The task is to find which of 13 films that contain indium has a surface energy of 0.604 J/m², within 0.030 J/m². The surface energy is calculated for one candidate at a time with PBEsol in VASP. Earlier calculations provide the mean nearest-neighbour distance for every candidate, as given in the following table.

| candidate | crystal structure | film | mean nearest-neighbour distance (Å) |
|---|---|---|---|
| Al2InP3(11-20) | P3m1 | 7.9 Å | 2.3680 |
| In5SbAs4(100) | I-4m2 | 4.4 Å | 2.6116 |
| InAlSb2(010) | Cm | 5.6 Å | 2.8933 |
| In2AsN(11-20) | R3m | 7.7 Å | 2.2454 |
| AlGa2In2P5(11-20) | R3m | 4.0 Å | 2.3331 |
| In2Se3(110) | Imm2 | 11.6 Å | 2.5426 |
| In4AuPdSb4(010) | C222 | 5.9 Å | 2.7823 |
| Sc4AlInN6(010) | C2/m | 4.7 Å | 2.1248 |
| AlIn4As5(11-20) | R3m | 6.4 Å | 2.5750 |
| YSc2AlInN5(010) | Imm2 | 4.6 Å | 2.1551 |
| YSc2InN4(100) | I-4m2 | 4.6 Å | 2.1701 |
| Al2Ga2InSb5(11-20) | R3m | 6.6 Å | 2.6737 |
| GaIn4Sb3As2(11-20) | R3m | 4.4 Å | 2.6400 |

For films that contain indium, previous results indicate that the surface energy is mostly lower when the mean nearest-neighbour distance is larger. This is used to order the candidates.

For GaIn4Sb3As2(11-20), the first candidate, the calculation gave 0.393 J/m².

Too low. Following the rule of thumb, AlIn4As5(11-20) was chosen next for its smaller mean nearest-neighbour distance of 2.5750 Å, and it gave 0.606 J/m².

This identifies the crystal in question, and no further candidates were examined.